The question is which strain along [001] under uniaxial stress brings the volume per atom of MgZnO2 (Pmmn) to 9.519 Å³, within 0.009 Å³. Each run uses r2SCAN in VASP. Only the settings 0, +1.2, +2.4 and +3.6 % are available for runs.

At +2.4 %, the result is 9.629 Å³.
The value so far is too high. Since stretching a crystal usually gives it more volume, the next run uses +1.2 %, which gives 9.572 Å³.
On a straight line through the last two points, the target lies at about +0.1 %. A run at the nearest setting, 0 %, gives 9.516 Å³.
That meets the target of 9.519 Å³ within tolerance. The search stops here, after three runs.